The task here is to find the strain along [0001] under uniaxial stress that brings the volume per atom of Na4HgP2 (R-3m) to 24.983 Å³, with a tolerance of 0.020 Å³. The answer comes from calculations with PET-OMat-S+D3(BJ) using UPET 0.3.1. Calculations are available only at the following settings: -1.5, -0.75, 0, +0.75 and +1.5 %.

We start at 0 % and obtain 25.089 Å³. The value so far is too high. Since stretching a crystal usually gives it more volume, the next setting should lie on the side this indicates, so we try -0.75 %. It gives 24.978 Å³. The search therefore ends after two runs, since the result is within the tolerance.